# Which of the crystals that contain zinc has the wanted band gap?

Which of 10 crystals that contain zinc has a band gap of 4.9 eV, within 0.2 eV? To answer this, we calculate the band gap with PBE+D3(BJ) in GPAW, one candidate at a time. Before these calculations, the structures had been relaxed with another method, r2SCAN.

The table below gives the known mean atomic mass of each candidate.

| candidate | structure | mean atomic mass (u) |
|---|---|---|
| ZnCd3Se4 | Pc | 89.8 |
| Mg3Zn3Cd2Se8 | Cmm2 | 70.4 |
| ZnBe2Cl6 | C222 | 32.9 |
| Zn4Se3S | Cc | 66.3 |
| ZnCd6HgSe8 | P1 | 98.3 |
| ZnBe2F6 | C222 | 21.9 |
| ZnSnSeS | P4/mmm | 73.8 |
| ZnPbSeS | P4/mmm | 95.9 |
| ZnAl6Hg | P4/mmm | 53.5 |
| K6ZnSe4 | P6_3mc | 56.0 |

Earlier results for crystals that contain zinc show that those with a higher mean atomic mass mostly have a smaller band gap, and this guides the choice of candidates.

1. First we calculate Mg3Zn3Cd2Se8 and obtain 1.5 eV.
2. As the value falls short of the target, a crystal with a lower mean atomic mass is chosen next. This is ZnBe2Cl6, at 32.9 u, and the result is 4.8 eV.

With this result the search ends: this crystal is the one that was looked for.